### InAs (zinc blende): locating the strain along [111] under uniaxial stress that yields a chosen mean nearest-neighbour distance

The aim is to find the strain along [111] under uniaxial stress that brings the mean nearest-neighbour distance of InAs (zinc blende) to 2.6156 Å, within a tolerance of 0.0007 Å. The calculations are carried out with LDA in VASP 6.6.1. It should be recorded that runs were possible at -1.5, -0.75, 0, +0.75 and +1.5 % and at no other settings.

At 0 %, the result was 2.6140 Å. Given that stretching a crystal usually moves its atoms apart, a value that is too low indicates on which side the next setting should lie. Accordingly, +0.75 % was chosen and gave 2.6157 Å. This result falls within the accepted tolerance around the target of 2.6156 Å. No further setting was tested.